The share of Sb replaced by As required for AlIn2BSb4 (Pmm2) to have a lattice parameter c of 5.96 Å, within a tolerance of 0.02 Å, is found through a series of MACE-MPA-0 calculations in MACE 0.3.16. Calculations are available only at the settings 0, 12.5, 62.5, 87.5 and 100 %.

The first run, at 0 %, gives 6.34 Å. The value from the first run, made at the end of the available range, is too high. The search accordingly moves to the settings that remain on one side, beginning with 62.5 %, which gives 6.15 Å. The direction was correct but the change too small. A run further on, at 87.5 %, yields 5.97 Å. With the result inside the tolerance, the search is complete after three runs.